For Li2NbBiO6 (R3), we look for the biaxial strain in the (0001) plane that gives a mean nearest-neighbour distance of 1.9639 Å (within 0.0008 Å). Calculations with PBEsol in VASP 6.6.1 will tell us. The answer must come from the settings we can actually run. Those are -1.5, -1, -0.5 and 0 %, and only those.

The first run is at 0 %. It gives 1.9698 Å. Physics tells us that stretching a crystal usually moves its atoms apart. The value is too high, so we step to −1 %. The result is 1.9586 Å. A linear estimate gives about −0.53 %. We pick −0.5 %, the closest available setting. The run gives 1.9641 Å. That is within the tolerance, so the search ends.